Which of these 15 films with (001) faces that contain copper comes to a surface energy of 1.8 J/m² within 0.1 J/m²? Candidates are taken one at a time, with PBEsol calculations in the unnamed plane-wave code.

From earlier work, the mean nearest-neighbour distance of each candidate is as follows.

```
candidate,crystal structure,film,mean nearest-neighbour distance (Å)
AlCo2Cu(001),C2/c,4.1 Å,2.396
Co2Cu(001),P2/m,18.2 Å,2.414
Cu(001),fcc,10.7 Å,2.492
CuPbAsO4(001),P-1,15.0 Å,1.827
Cu4Pt(001),Immm,13.0 Å,2.495
CoCu3(001),Cmcm,5.3 Å,2.409
Zr2Cu(001),I4/mmm,5.5 Å,2.741
Zn2CuAs2O8(001),P-1,18.8 Å,1.754
Cu3Sn(001),Pmmn,9.6 Å,2.562
CoCu(001),P2/m,18.2 Å,2.412
CuWO4(001),P2/c,10.0 Å,1.834
Nb2Cu3O8(001),P-1,11.5 Å,1.878
CuAgSn(001),I4/mmm,19.9 Å,2.667
Hf2Cu(001),I4/mmm,22.0 Å,2.787
Cu2AgSn(001),Cmcm,6.6 Å,2.681
```

Previous results suggest that, for films with (001) faces that contain copper, the surface energy is mostly higher where the mean nearest-neighbour distance is larger. Candidates are picked with this in mind.

Starting with CuWO4(001): 0.9 J/m². Below target, hence a candidate with a larger mean nearest-neighbour distance: CoCu3(001), with 2.409 Å, giving 2.1 J/m². As the result is above the target, the next candidate should have a smaller mean nearest-neighbour distance. AlCo2Cu(001), at 2.396 Å, comes out at 1.8 J/m². This crystal is the one sought, and the search ends.